### Pressure as a control on the volume per atom of K2InAuI6 (P4/mmm)

This search looks for the pressure that brings the volume per atom of K2InAuI6 (P4/mmm) to 38.826 Å³ within 0.400 Å³. All runs use SevenNet-0 in SevenNet 0.13.0. The available settings were limited to 0, 2, 4 and 6 GPa.

The first run, at 0 GPa, gives 42.053 Å³.
With the value too high, the choice of the next setting follows from the fact that pressure lowers the volume per atom. It is 2 GPa, with a result of 38.910 Å³.
With this value inside the tolerance, the search stops after two runs.